Objective: find the strain along [100] under uniaxial stress at which the volume per atom of ZrO2 (P4_2/nmc) reaches 11.04 Å³, within 0.01 Å³. Method: rigid-ion Morse calculations in LAMMPS. The set of permitted settings is -1.6, -0.8, +0.8 and +1.6 %. Runs outside this set are not possible.

Starting at +1.6 %, the calculation gives 11.08 Å³. Status: too high. Because stretching a crystal usually gives it more volume, the search moves to +0.8 %, which yields 11.04 Å³. The target of 11.04 Å³ is met within tolerance, and the search stops here.